## Target minimum direct gap among crystals of space group P3m1

Which of 12 crystals of space group P3m1 has a minimum direct gap of 0.437 eV, within 0.030 eV? Candidates were calculated one at a time with vdW-DF in SIESTA 5.4.2. These calculations used structures relaxed previously with PBE+D3(BJ).

Each candidate's mean atomic mass, known beforehand, is given in the table below.

```
candidate    mean atomic mass (u)
Ga2In2Se3S                     80
Ga3InSe3S                      74
ScAlO3                         24
WMoTeSe3                      107
Ga3InTe2Se2                    92
WMoTe3Se                      124
W3MoSe4S4                      91
LiScS2                         29
WMo3Se5S3                      80
WMo3Se4S4                      76
ZrSnSeS3                       64
Ga4Se3S                        68
```

For crystals of space group P3m1, a higher mean atomic mass had mostly gone with a smaller minimum direct gap in earlier results, and this was used to decide which candidate to try.

1. ZrSnSeS3 came first and gave a minimum direct gap of 1.294 eV.
2. This was too high, so a crystal with a higher mean atomic mass came next: Ga3InTe2Se2, whose mean atomic mass was 92 u. It gave 0.420 eV.

This one fell within the tolerance and was taken as the result of the search for 0.437 eV.